This search aimed to find the share of Ti replaced by Sb that brings the distance to the site's neighbours of TiO2 (Pnma) to 1.9907 Å, within 0.0020 Å. All runs used SevenNet-0 in SevenNet 0.13.0. Only the settings 0, 6.25, 12.5 and 25 % were available for the runs.

Starting at 25 %, we obtained 2.0339 Å. After the first run at the end of the range gave too high a value, the only settings left were on one side of it. We ran 6.25 % next. The result was 2.0206 Å. This moved toward the target without reaching it, so we continued to 0 %. The result was 1.9909 Å. That result met the target of 1.9907 Å, and no further runs were made.